**Search over the biaxial strain in the (100) plane for a desired density of states near the Fermi level of TiNbO4 (Pmn2_1)**

The question here is at which biaxial strain in the (100) plane the density of states near the Fermi level of TiNbO4 (Pmn2_1) reaches 0.45 states/eV per atom, within 0.01 states/eV per atom. We answer it with PBE calculations in SIESTA. The geometries were taken from an earlier relaxation with PBEsol. The available settings for this search are -2.4, -1.2, 0 and +1.2 %, so the answer has to be taken from these alone.

The first run, at 0 %, gives 0.42 states/eV per atom.

The value is below the target. Since one run alone does not indicate the direction, we try -1.2 %, which gives 0.45 states/eV per atom. The search is therefore complete after two runs.